**Target band gap for CdCl2 (R-3m): search over biaxial strain in the (0001) plane**

Calculations with PBE+D3(BJ) in CP2K 2026.2 are used to determine the biaxial strain in the (0001) plane at which the band gap of CdCl2 (R-3m) equals 3.481 eV, within 0.010 eV. Calculations are available only at the following settings: -1.2, 0, +1.2 and +2.4 %.

A first calculation at 0 % gives 3.393 eV.

Too low so far. The direction cannot be inferred from a single run, so the next run is at +2.4 %, with a result of 3.199 eV.

A linear estimate based on the last two runs points to about −1.1 %, and the nearest available setting, −1.2 %, yields 3.477 eV.

This meets the target within the tolerance. In total, three runs were needed.